### Finding the pressure that gives AlGa7N8 (Cm) a set band gap

Using r2SCAN in VASP, we searched for the pressure giving a band gap of 2.75 eV for AlGa7N8 (Cm), to within 0.01 eV. Runs were possible only at 0, 2, 4, 6 and 8 GPa.

The search began at 0 GPa, with a result of 2.56 eV. Because the first run, at an extreme setting, already gave a value that was too low, the search could only move in one direction. 4 GPa came next and gave 2.69 eV. A straight line through the last two runs reached the target at about 5.8 GPa. The nearest available setting was 6 GPa, which gave 2.76 eV. This met the target of 2.75 eV within the tolerance after three runs in total.